The search covers 9 crystals of four elements. The goal is a longitudinal speed of sound within 0.200 km/s of 6.642 km/s, computed with LDA in the unnamed code for one candidate after another.

The following table gives the mean atomic mass, already known, for each candidate.

```json
[
  {"candidate": "Ga3InCu4O8 (C2/m)", "mean atomic mass (u)": 44.1},
  {"candidate": "Rb2TaNbO6 (P4/mmm)", "mean atomic mass (u)": 54.1},
  {"candidate": "Ge3SnSe2S6 (R-3m)", "mean atomic mass (u)": 57.2},
  {"candidate": "LaNbSi2O8 (I-4m2)", "mean atomic mass (u)": 34.7},
  {"candidate": "Cs2RbTaO8 (I-42m)", "mean atomic mass (u)": 55.0},
  {"candidate": "Hg6TeSe3S2 (P3m1)", "mean atomic mass (u)": 136.0},
  {"candidate": "Si7GeSnC7 (R3m)", "mean atomic mass (u)": 29.5},
  {"candidate": "YScAl2O6 (R3)", "mean atomic mass (u)": 28.4},
  {"candidate": "CaTi2PbO6 (P4/mmm)", "mean atomic mass (u)": 43.9}
]
```

Earlier calculations on crystals of four elements show mean atomic masses and longitudinal speeds of sound mostly moving in opposite directions: a higher mean atomic mass tends to come with a lower longitudinal speed of sound. The search relies on this.

The search starts with Si7GeSnC7, which yields 9.144 km/s. The result lies above the target. A crystal with a higher mean atomic mass comes next, Ge3SnSe2S6 (57.2 u), and gives 4.437 km/s. A straight line through the two latest results reaches the target at a mean atomic mass near 44.2 u. Ga3InCu4O8 has the closest mean atomic mass of the remaining crystals, 44.1 u, and yields 6.154 km/s. The last two results, joined by a straight line, point to a mean atomic mass of roughly 40.4 u. Among those left, CaTi2PbO6 is closest at 43.9 u, and its result is 7.397 km/s. No untried candidate has a mean atomic mass between 43.9 u and 44.1 u, which is where the results and the search rule place the wanted crystal. The search therefore stops here. Of all results, the one for Ga3InCu4O8 came closest, with 6.154 km/s.